The volume per atom of Mg2ScTa (Pmm2) is to be brought to 20.98 Å³, with a tolerance of 0.04 Å³, by varying the biaxial strain in the (001) plane. All values are obtained from MACE-MPA-0 calculations in MACE. It is assumed that runs are possible at -2, -1, 0, +1 and +2 % and at no other settings.

A starting value of 20.58 Å³ is obtained at 0 %. The next setting is fixed by the observation that stretching a crystal usually gives it more volume. As the present value is too low, the run is made at +2 %. It gives 21.00 Å³. This is within the tolerance, and the search is ended.